The aim of this search is to find the biaxial strain in the (010) plane at which the in-plane stress of W3MoSi8 (C2/m) reaches 15.8 GPa, within 2.0 GPa. Each setting is checked by a calculation with PBEsol in VASP 6.6.1. Calculations are limited to a fixed set of settings, namely -3, -1.5, +1.5 and +3 %.

A first calculation at +1.5 % yields 8.1 GPa. The latest result is too low. The next setting is taken from the side indicated by the fact that more stretching needs more tensile stress, so the search proceeds to +3 %, where the value is 14.9 GPa. The result is within the tolerance, so the workflow accepts it and stops the search.